## Comparing crystals of space group P3m1 that contain selenium against a target effective electron mass

This brief searches 12 crystals of space group P3m1 that contain selenium for one whose effective electron mass is 0.04 mₑ, to within 0.01 mₑ. Each candidate is calculated in turn with LAK, using VASP 6.6.1. The structures used here come from an earlier relaxation with r2SCAN.

The band gap of each candidate is known from earlier calculations and is listed below.

| candidate | band gap (eV) |
|---|---|
| Ge2SnTe2Se | 0.63 |
| MgCd7Se8 | 1.56 |
| Zn6SeS5 | 2.68 |
| Zn2SeS | 2.51 |
| Mg3Zn3SeS5 | 2.81 |
| ZnCd7Se8 | 1.45 |
| Zn2Cd4Se5S | 1.52 |
| Cd7HgSe8 | 0.89 |
| Cd6SeS5 | 1.58 |
| CdHgSeS | 0.47 |
| ZnHgTeSe | 0.32 |
| NaLiSe2 | 1.04 |

Among crystals of space group P3m1 that contain selenium, a larger band gap mostly goes with a larger effective electron mass, according to earlier results. The search uses this to choose the next candidate. The first candidate is Zn2SeS, and its effective electron mass comes out as 0.19 mₑ. This is too high, so a crystal with a smaller band gap is tried next: NaLiSe2, whose band gap is 1.04 eV. It gives 0.38 mₑ. Against expectation, NaLiSe2 gives a value further from the target, so the band gap is only part of the picture. The search continues. Since the value is too high, we turn to ZnHgTeSe, with a smaller band gap of 0.32 eV. The result is 0.04 mₑ. That matches the target of 0.04 mₑ, so this is the crystal that was sought.